## A search over biaxial strain in the (0001) plane for a target density in NaNbO3 (R3c)

Aim of this experiment: find the biaxial strain in the (0001) plane that brings the density of NaNbO3 (R3c) to 4.27 g/cm³ (tolerance 0.01 g/cm³). Method: PET-OMat-S, as implemented in UPET 0.3.1. Keep in mind that calculations are possible at 0, +0.8, +1.6 and +2.4 % and at no other settings.

At +2.4 %, the first calculation gives 4.18 g/cm³.

Known from physics: stretching a crystal usually lowers its density. With the current value too low, the search moves to +1.6 % and obtains 4.23 g/cm³.

A straight line through the two latest points gives about +0.96 %. We run the nearest available setting, +0.8 %, and get 4.28 g/cm³.

The target is reached within the tolerance after three runs, and the search is complete.

For reference, all runs are collected in the following table in the order they were carried out.

| strain (%) | density (g/cm³) |
|---|---|
| 2.4 | 4.18 |
| 1.6 | 4.23 |
| 0.8 | 4.28 |